We search for the share of Sr replaced by Ca at which the band gap of SrSe (rock salt) reaches 1.872 eV within 0.007 eV, using PBEsol calculations in VASP 6.6.1. The available settings are limited to 0, 25, 75 and 100 %.

The first run, at 25 %, gives 1.987 eV.

The result lies above the target, so we probe 75 % to see which way the value moves. This run gives 1.909 eV.

The last two runs define a straight line that meets the target at about 99 %. We therefore calculate at 100 %, the nearest option, which gives 1.875 eV.

The search therefore ends after three runs, since the result falls within the tolerance.